For NaH (rock salt), I searched for the pressure that gives a mean nearest-neighbour distance of 2.27 Å within 0.01 Å, using calculations with PBE in Quantum ESPRESSO. Runs were possible only at 0, 3, 6 and 12 GPa, so I had to choose from these values.

I began with a run at 0 GPa, which gave 2.42 Å. Because pressure usually brings the atoms closer together, and my value was too high, I tried 6 GPa next and obtained 2.27 Å. Since this lies within the tolerance, I took it as the final result and stopped.